## Selection among crystals that contain vanadium by maximum atomic spin moment

To find a crystal with a maximum atomic spin moment of 0.9 μB (tolerance 0.1 μB) among 9 crystals that contain vanadium, we calculated candidates individually with PBE in VASP 6.6.1.

Below, the candidates are listed together with their mean nearest-neighbour distance, taken from earlier calculations.

```
candidate	mean nearest-neighbour distance (Å)
V2FeAuO7 (C2)	1.78
Ti3V3Si2Ge (P-62m)	2.54
TiTa2VO8 (Imm2)	1.99
VGe3 (Pm-3n)	2.62
VCo4Mo (C2/m)	2.51
Ca3VBiO7 (I4mm)	2.08
BaVO3 (cubic perovskite)	2.14
LaVO3 (Pnma)	2.09
V2CdP4O14 (P-1)	1.61
```

Earlier results for crystals that contain vanadium show that those with a larger mean nearest-neighbour distance mostly have a smaller maximum atomic spin moment, and this trend guided the choice of candidates.

We began with LaVO3, whose maximum atomic spin moment comes out as 1.8 μB.

Next, VCo4Mo was chosen for its larger mean nearest-neighbour distance of 2.51 Å, since the previous value was too high. It yields 0.9 μB.

Since its value matches the target of 0.9 μB within the tolerance, this crystal is the one that was looked for.